**Search among crystals of three elements for a target minimum direct gap**

Search over 12 crystals of three elements for a minimum direct gap of 2.041 eV, to within 0.100 eV. Calculations: PBEsol in ABINIT, one crystal at a time. The candidates and their mean nearest-neighbour distances, known from earlier runs:

| candidate | mean nearest-neighbour distance (Å) |
|---|---|
| Al2GaP3 (P3m1) | 2.36 |
| YAsO4 (I4_1/a) | 1.81 |
| Rb2SnBr6 (Fm-3m) | 2.87 |
| Ca2SO (Pmma) | 2.53 |
| Al2InP3 (I-4m2) | 2.40 |
| CsGaO2 (Fd-3m) | 2.23 |
| Cs2PdC2 (P-3m1) | 2.21 |
| CdTiO3 (R-3) | 1.95 |
| MgGeN2 (R-3m) | 2.08 |
| KHO (R3m) | 1.49 |
| CdSO4 (Pmn2_1) | 1.61 |
| Ca3NCl3 (Pm-3m) | 2.66 |

For crystals of three elements, a larger mean nearest-neighbour distance has mostly gone with a smaller minimum direct gap in earlier results. This guides the choice here. Began with CsGaO2 and got 3.069 eV. Since the last result is too high, tried Ca3NCl3 (a larger mean nearest-neighbour distance, 2.66 Å) and got 1.380 eV. A straight line through the last two results puts the target at a mean nearest-neighbour distance of about 2.49 Å. Nearest of those left is Ca2SO, at 2.53 Å, and it gives 0.893 eV. Ca2SO breaks the rule of thumb, moving away from the target. So the mean nearest-neighbour distance does not settle the matter by itself. Carrying on. Result below target. Next candidate Al2GaP3, whose mean nearest-neighbour distance of 2.36 Å is smaller. It gives 2.018 eV. This is the crystal sought (target 2.041 eV). Search stopped after four runs.